Here's the question. We have 11 films that contain tungsten. Which one has a surface energy of 3.454 J/m², within 0.100 J/m²? We calculate the surface energy with PBEsol in Quantum ESPRESSO 7.5, one candidate at a time.

Each candidate has a known mean nearest-neighbour distance from earlier calculations. They are listed below.

```
candidate      crystal structure    film  mean nearest-neighbour distance (Å)
TaW2(001)                   Fmmm   6.8 Å                                 2.74
Sr2ZnWO6(010)             P2_1/c   8.4 Å                                 1.98
W2Mo(010)                   Fmmm   8.9 Å                                 2.66
WMo2Si6(001)                C222  19.8 Å                                 2.52
NbWO4(010)                  Cmmm  10.5 Å                                 1.96
Ta2W2Mo3(110)               C2/m   8.7 Å                                 2.63
TiW2(11-20)            CdI2 type   8.9 Å                                 2.63
BaWO4(001)                I4_1/a   6.3 Å                                 1.93
FeCo2WP2(100)             Pmn2_1   5.4 Å                                 2.22
TiRh2W(110)               P4/mmm   9.8 Å                                 2.60
WSiC2(11-20)                 R3m   9.3 Å                                 1.89
```

For films that contain tungsten, a larger mean nearest-neighbour distance mostly goes with a higher surface energy. That is what earlier results show. So it guides our choice.

For BaWO4(001), the surface energy is 0.374 J/m². That's our starting point. The value is too low, so we move to a larger mean nearest-neighbour distance. We take TaW2(001) (2.74 Å) and get 3.623 J/m². Put a straight line through the last two results. It puts the target at a mean nearest-neighbour distance of about 2.70 Å. Of those left, W2Mo(010) comes closest, at 2.66 Å. It gives 3.410 J/m². Good. This is the crystal we wanted.